The aim was to find which of 10 crystals of space group R3m that contain selenium had a Debye temperature of 153.3 K, within 5.0 K. The Debye temperature was calculated with PET-OMat-S in UPET, one candidate at a time. Earlier calculations had already given the mean nearest-neighbour distance of every candidate. These values were as follows.

| candidate | mean nearest-neighbour distance (Å) |
|---|---|
| Cd4HgTe4Se | 2.814 |
| CdNiSe2 | 2.425 |
| ZnTlAsSe | 2.557 |
| MgHg4SeS4 | 2.570 |
| Zn5TeSeS3 | 2.407 |
| Cd4Te2SeS | 2.704 |
| ZnBe3Se3S | 2.221 |
| Mg6CdTe4Se3 | 2.698 |
| MgZnTeSe | 2.565 |
| Cd8TeSe4S3 | 2.631 |

The choice of candidates followed earlier results for crystals of space group R3m that contain selenium, in which a larger mean nearest-neighbour distance mostly came with a lower Debye temperature.

First, Cd4Te2SeS was calculated, giving 174.1 K.

Since the value was above the target, the search moved to a larger mean nearest-neighbour distance with Cd4HgTe4Se, at 2.814 Å, which gave 156.2 K.

This was the crystal that had been looked for, and the search ended.